# A target elastic constant C44 among crystals that contain nickel

Which of 13 crystals that contain nickel has an elastic constant C44 of 22 GPa, within 5 GPa? Calculations with MACE-MPA-0 in MACE, one candidate at a time, can find out.

For every candidate, the volume per atom is known from previous calculations:

| candidate | volume per atom (Å³) |
|---|---|
| TiNbNi4 (F-43m) | 12.9 |
| Ni2Si5 (P4/mmm) | 13.6 |
| La2NiS4 (I4/mmm) | 22.7 |
| SrHfNi2Sb2 (R3m) | 22.6 |
| VAlNi2O6 (R3) | 9.7 |
| Mn2Co3Ni3 (P-4m2) | 11.4 |
| Ni2PdPt (P4mm) | 13.4 |
| Co3Ni (I4/mmm) | 11.0 |
| NiPdRuSi6 (P3m1) | 15.0 |
| MnNiAuGe (F-43m) | 15.0 |
| CoNi6Cu (P4/mmm) | 11.1 |
| Ni2MoSn (Heusler) | 14.2 |
| Ni3Pt (Cu3Au type) | 12.2 |

For crystals that contain nickel, earlier calculations suggest that the elastic constant C44 is mostly lower when the volume per atom is larger. The choice of candidates follows that trend. A calculation for Ni2MoSn opens the search and yields 76 GPa. Too high, then. Next is SrHfNi2Sb2, whose volume per atom of 22.6 Å³ is larger, and it yields 39 GPa. Since the value is above the target, La2NiS4 follows, its volume per atom of 22.7 Å³ being larger. It returns 21 GPa. This crystal fits, and the search ends here.